The question was which of 8 crystals that contain oxygen had a density of 6.1 g/cm³, within 0.1 g/cm³. We calculated the density one candidate at a time, with r2SCAN in the unnamed code.

For every candidate the mean atomic mass was on hand from the start, listed in the table below.

| candidate | structure | mean atomic mass (u) |
|---|---|---|
| MgZnSi4O10 | Amm2 | 22.63 |
| KSrNb2O6 | P4/mmm | 40.85 |
| Ca2TiPtO6 | I4/m | 41.91 |
| HfWO5 | Pmc2_1 | 63.19 |
| Bi4I3BrO4 | Pm | 113.38 |
| CrAg2O2 | P-3m1 | 59.95 |
| SrAg2O2 | I4_1/amd | 67.07 |
| Sc2Zn2GaInO8 | Cm | 38.09 |

For crystals that contain oxygen, earlier results suggested that when the mean atomic mass was higher, the density was mostly higher too. That steered the choice. The search began with Sc2Zn2GaInO8, at 5.2 g/cm³. That was too low, so the next crystal had a higher mean atomic mass. It was CrAg2O2, with 59.95 u, and it gave 7.6 g/cm³. We drew a straight line through the last two points, which hit the target at a mean atomic mass of about 46.29 u. The closest remaining candidate was Ca2TiPtO6 (41.91 u), and it came out at 6.1 g/cm³. So this crystal was the one, and the search ended.